# A hunt through films with (110) faces for a given ionisation energy

Candidate by candidate, PBE calculations in GPAW 26.7.0 test 9 films with (110) faces for an ionisation energy within 0.1 eV of 4.2 eV.

Each candidate's band gap comes from earlier calculations and appears in the table below.

```
candidate    crystal structure             film  band gap (eV)
SiSn(110)          zinc blende  6.4 Å, H-capped          1.386
HfO2(110)             I4_1/amd            5.7 Å          3.815
LiCuH2(110)              I-42d            4.5 Å          1.671
RbKAu2(110)            Heusler            5.8 Å          1.050
LiCl(110)            rock salt            3.6 Å          5.249
Al2O3(110)                C2/m           11.4 Å          3.257
BaSrO2(110)             P4/mmm            5.4 Å          1.639
NaCl(110)            rock salt           12.1 Å          4.311
SnTe(110)            rock salt            9.0 Å          0.570
```

Among films with (110) faces, a larger band gap mostly goes with a higher ionisation energy, according to earlier results. The search uses this to pick its next candidate.

The search starts with LiCl(110). Its ionisation energy is 7.1 eV.

To bring the value down, we try LiCuH2(110), with a band gap of 1.671 eV, which is smaller. It returns 4.2 eV.

With that, the search finds its crystal and ends.